Setting the mean nearest-neighbour distance of ZrTiNbN3 (P3m1) by shear strain between [11-20] and [0001]

The target is a mean nearest-neighbour distance of 2.1224 Å for ZrTiNbN3 (P3m1), within 0.0020 Å. I varied the shear strain between [11-20] and [0001] and calculated each setting with PBEsol in the unnamed code. Any run would have to use one of 0, +1.8, +3.6 and +5.4 %.

I started at 0 %. That gives 2.1705 Å. Since the first run already used a setting at the end of the range, there was nowhere to go but back. Its value had been too high. I moved to +3.6 %. That run gives 2.1381 Å. A straight line through the last two runs reaches the target at about +5.3 %. The nearest available setting is +5.4 %, which gives 2.1221 Å. That is close enough to the target of 2.1224 Å, and I stopped there.

Here are all the runs, in the order I made them.

| strain (%) | mean nearest-neighbour distance (Å) |
|---|---|
| 0 | 2.1705 |
| 3.6 | 2.1381 |
| 5.4 | 2.1221 |